Which biaxial strain in the (001) plane brings the density of V2CuO6 (P-1) to 3.550 g/cm³, within 0.006 g/cm³, can be answered with PET-OMat-S calculations in UPET 0.3.1, and that is what was done here. We can run the calculation at -2.4, -1.6, -0.8 and 0 % and at no other setting.

Starting at 0 %, the calculation yields 3.515 g/cm³. The value so far is too low, and since stretching a crystal usually lowers its density, the next setting to try is -0.8 %, which gives 3.553 g/cm³. That is within the tolerance of the target, so the search stops here.